Using PET-OMat-S in UPET 0.3.1, we searched for the pressure at which the density of In5Bi3 (I4/mcm) came to 8.52 g/cm³, within 0.04 g/cm³. For this question, the available settings were 0, 1, 2 and 4 GPa, and each run used one of these values.

The first setting tried was 0 GPa, and the result was 8.35 g/cm³. At this point the value was too low. From physics, pressure raises the density. Following this, 1 GPa was run next and gave 8.54 g/cm³. This was within the tolerance of the target, so the search ended. From an interpolation between the runs, exactly 8.52 g/cm³ would be reached at about 0.89 GPa.